Search over biaxial strain in the (100) plane for a chosen mean nearest-neighbour distance of ZrTiSe4 (P2/m)

Using LDA in CP2K 2026.2, I search for the biaxial strain in the (100) plane that gives ZrTiSe4 (P2/m) a mean nearest-neighbour distance of 2.558 Å, with a tolerance of 0.001 Å. In this workflow I am limited to the settings -1, -0.5, 0, +0.5 and +1 %.

Starting at +0.5 %, I get 2.561 Å.

At this point the result was too high. It is known that stretching a crystal usually moves its atoms apart, so the next run used -0.5 % and gave 2.555 Å.

A linear estimate from the last two runs puts the target near 0.00 %, so I run at 0 %, the closest setting available. It gives 2.558 Å.

This result is close enough to the target of 2.558 Å, and I end the search after three runs.